Our target is a band gap of 0.311 eV for Te4Se5 (P1), within 0.005 eV. We vary the biaxial strain in the (100) plane and calculate each setting with mBJ in VASP. Before these calculations, PBEsol relaxes all crystal structures. At present the workflow accepts just the settings -1.5, 0, +0.75 and +1.5 %.

Our first run uses 0 % and returns 0.262 eV. Since the value is too low and one point gives no direction, we make a second run at -1.5 %. It yields 0.313 eV.

This lies within the tolerance, and the search closes after two runs. An interpolation between the runs puts the exact value of 0.311 eV at about -1.441 %.